## Finding the pressure that gives Si2N2O (Cmc2_1) a wanted density

At which pressure does Si2N2O (Cmc2_1) have a density of 2.999 g/cm³, within 0.020 g/cm³? To find out, we run LDA calculations in SIESTA 5.4.2 at several settings. Here the available settings are 0, 4, 8 and 16 GPa, and results exist for no others.

The first run, at 0 GPa, gives 2.881 g/cm³. The result up to now is too low. It is known that pressure raises the density, so the setting should be changed in that sense, and we therefore try 4 GPa, obtaining 3.005 g/cm³. That is close enough to the target, and the search is complete after two runs. An interpolation between the runs puts exactly 2.999 g/cm³ at roughly 3.81 GPa.